### Finding a crystal with the wanted density of states near the Fermi level among elemental crystals

Which of these 8 elemental crystals has a density of states near the Fermi level of 0.47 states/eV per atom, within 0.03 states/eV per atom? I calculated the density of states near the Fermi level with r2SCAN-L in VASP, one candidate at a time. For each candidate, the mean nearest-neighbour distance from earlier calculations is as follows.

```json
[
  {"candidate": "Sn", "structure": "I4_1/amd", "mean nearest-neighbour distance (Å)": 3.0585},
  {"candidate": "Sn", "structure": "P6_3/mmc", "mean nearest-neighbour distance (Å)": 2.8471},
  {"candidate": "Ta", "structure": "Pm-3n", "mean nearest-neighbour distance (Å)": 2.7294},
  {"candidate": "Mo", "structure": "fcc", "mean nearest-neighbour distance (Å)": 2.8318},
  {"candidate": "Mo", "structure": "bcc", "mean nearest-neighbour distance (Å)": 2.7380},
  {"candidate": "Rh", "structure": "bcc", "mean nearest-neighbour distance (Å)": 2.6617},
  {"candidate": "V", "structure": "Pm-3n", "mean nearest-neighbour distance (Å)": 2.4577},
  {"candidate": "Ru", "structure": "hcp", "mean nearest-neighbour distance (Å)": 2.6611}
]
```

In earlier results for elemental crystals, the density of states near the Fermi level is mostly lower when the mean nearest-neighbour distance is larger. This trend guides the choice.

1. First candidate: Mo (fcc), with 1.30 states/eV per atom.
2. Since the result is above the target, I picked Sn (I4_1/amd), with a larger mean nearest-neighbour distance of 3.0585 Å. Its result is 0.48 states/eV per atom.

With 0.48 states/eV per atom, Sn (I4_1/amd) reaches the target of 0.47 states/eV per atom. I needed two runs.